We are given 9 crystals that contain indium and wish to find one whose estimated Vickers hardness lies within 0.1 GPa of 6.3 GPa. The estimated Vickers hardness is computed for a single candidate at a time, with PET-OMat-S in UPET 0.3.1.

For each candidate the bulk modulus has been calculated before, and the values are listed in the table.

```
candidate,structure,bulk modulus (GPa)
Al2InAs2N,Imm2,80.63
AlInSbAs,Pmm2,48.98
Ga2In3Sb4As,Imm2,40.59
GaIn2Sb2P,P3m1,43.77
Ga3In3SbP5,Pm,58.99
In4SbP2N,Pmm2,56.48
AlGa2In2P5,Imm2,69.71
In4AsP3,Cm,54.53
Al8GaInP10,Pm,78.95
```

For crystals that contain indium, earlier results indicate that the estimated Vickers hardness is mostly higher where the bulk modulus is higher. We let this steer the search.

Take In4AsP3 first. Its calculated estimated Vickers hardness is 4.5 GPa. Since the value is too low, we choose Al8GaInP10, with a higher bulk modulus of 78.95 GPa, and obtain 6.9 GPa. Drawing a straight line through the two most recent results, we expect the target near a bulk modulus of 72.84 GPa. The closest remaining candidate is AlGa2In2P5, at 69.71 GPa, which yields 5.9 GPa. The search closes without a result. Both the rule used to choose candidates and the values computed so far point to a bulk modulus in the interval from 69.71 GPa to 78.95 GPa, and no candidate left untested lies in it. Of the crystals examined, AlGa2In2P5 came closest, at 5.9 GPa.